Crystals of space group P3m1 screened for a given minimum optical phonon frequency

The aim was to find which of 8 crystals of space group P3m1 had a minimum optical phonon frequency of 59 cm⁻¹, within 2 cm⁻¹. The minimum optical phonon frequency was calculated for one candidate at a time with PET-OMat-S in UPET. Each candidate's bulk modulus, known from previous calculations, is shown in the table below.

| candidate | bulk modulus (GPa) |
|---|---|
| Si6Ge7Pb2C | 61 |
| Ta3Mo3Si2C4 | 247 |
| TiTaMo | 173 |
| TaSi2SnC2 | 159 |
| Cd4TeSeS2 | 45 |
| Cd6TeSeS4 | 47 |
| Al2GaAs2N | 75 |
| Co5Ni4Ag | 179 |

Earlier results for crystals of space group P3m1 showed that those with a higher bulk modulus mostly had a higher minimum optical phonon frequency. This guided the choice of candidates.

For Cd4TeSeS2, the first candidate, the minimum optical phonon frequency came out as 26 cm⁻¹.

Since the value fell short of the target, Al2GaAs2N, with its higher bulk modulus of 75 GPa, was taken next, giving 58 cm⁻¹.

The crystal sought had been found, after two runs.